This page records a search for the biaxial strain in the (010) plane that brings the minimum direct gap of Si3Ge2SnN8 (Pm) to 2.483 eV (tolerance 0.030 eV), using PBE as implemented in VASP. The setting may take the values -2.4, -1.2, 0, +1.2 and +2.4 % and no others.

Starting at +1.2 %, the calculation returns 2.136 eV. A second run at +2.4 % is needed to find the direction, since the value so far is too low. It returns 1.884 eV. The last two runs, joined by a straight line, point to approximately -0.5 %. At 0 %, the closest available setting, the value is 2.339 eV. A linear estimate from the last two results places the target near -0.8 %, so the next run is made at -1.2 %, yielding 2.480 eV. The tolerance is satisfied with this run, which concludes the search after four runs.